Among 10 crystals of space group R3m, we look for one with a minimum direct gap of 1.2 eV, to within 0.1 eV. Candidates are calculated one after another with PBE in CP2K 2026.2.

Table: volume per atom for each candidate, taken from earlier calculations.

```
candidate    volume per atom (Å³)
Al2In5As3P4                  26.2
Sc2O3                        12.5
ScAlSb2                      33.3
Cd2SeS                       28.1
Al4GaAs5                     23.7
Ca2TiSnO6                    12.9
LuAlO3                       11.6
NaNbO3                       12.8
SrZrHfPbO6                   14.6
ScAl2InN4                    10.4
```

The choice of candidate rests on a trend from earlier results for crystals of space group R3m. Those with a larger volume per atom mostly show a smaller minimum direct gap. The calculation for Ca2TiSnO6, the first candidate, gives 3.0 eV. The value exceeds the target. A crystal with a larger volume per atom is next, Al4GaAs5 with 23.7 Å³, and it gives 1.1 eV. The match is within the tolerance, so the search over crystals is complete.